## Search over biaxial strain in the (001) plane for a chosen minimum direct gap of CaCu2O2 (I4_1/amd)

Which biaxial strain in the (001) plane gives CaCu2O2 (I4_1/amd) a minimum direct gap of 1.64 eV, within 0.01 eV? Each run is a PBE+D3(BJ) calculation in VASP. The calculations used structures previously relaxed with PBE. Calculations can be done at -2, -1, 0, +1 and +2 % only.

The first run, at 0 %, gives 1.57 eV. Below target. To find the direction, a second run at −2 %: 1.45 eV. Drawing a straight line through the last two results gives about +1.2 %. +1 % is the nearest setting and yields 1.63 eV. That lies close enough to the target of 1.64 eV, and the search stops here after three runs.